Target: a mean nearest-neighbour distance of 1.553 Å for C (diamond), within 0.002 Å. The setting varied is biaxial strain in the (001) plane, and each run is carried out with r2SCAN+D3(BJ)-ATM in the unnamed plane-wave code. Runs are possible at -1.5, 0, +1.5 and +3 % and at no other setting.

At −1.5 %, the initial run yields 1.526 Å. Because stretching a crystal usually moves its atoms apart and the current value is too low, the workflow selects 0 % as the next setting. It returns 1.540 Å. A linear estimate from the last two results puts the target at roughly +1.4 %, so the next run is at +1.5 %. It gives 1.553 Å. This lies within the tolerance, so the search ends.